**Which of the crystals that contain manganese has the wanted density of states at the Fermi level**

The task is to find, among 9 crystals that contain manganese, one with a density of states at the Fermi level of 0.820 states/eV per atom ± 0.020 states/eV per atom. Candidates are calculated one by one with r2SCAN in VASP. The structures were relaxed with PBE before these calculations.

The mean atomic mass of each candidate is listed below. These values are already known.

| candidate | structure | mean atomic mass (u) |
|---|---|---|
| GdMn2Sb2 | P-3m1 | 102.1 |
| Mn3Cu3Sn2 | P-6m2 | 74.1 |
| Mn2Fe3 | C2/m | 55.5 |
| TiMn2BiO6 | R3 | 46.3 |
| MnW | Cmmm | 119.4 |
| Mn6PtIr | P-6m2 | 89.6 |
| Mn3CoNi2P3 | Amm2 | 48.2 |
| MnW | R-3m | 119.4 |
| MnCd3O4 | Pm-3m | 57.0 |

In crystals that contain manganese, mean atomic mass and density of states at the Fermi level mostly rise together, according to earlier results. So a higher mean atomic mass points to a higher density of states at the Fermi level. This guides the choice.

The search starts with Mn3CoNi2P3, whose density of states at the Fermi level is 0.592 states/eV per atom.

This is below the target. A candidate with a higher mean atomic mass is needed, and Mn3Cu3Sn2 (74.1 u) is chosen. It gives 0.641 states/eV per atom.

That is too low. The next candidate has a higher mean atomic mass. It is Mn6PtIr, at 89.6 u, and it gives 0.825 states/eV per atom.

This is the crystal sought. The search took three runs.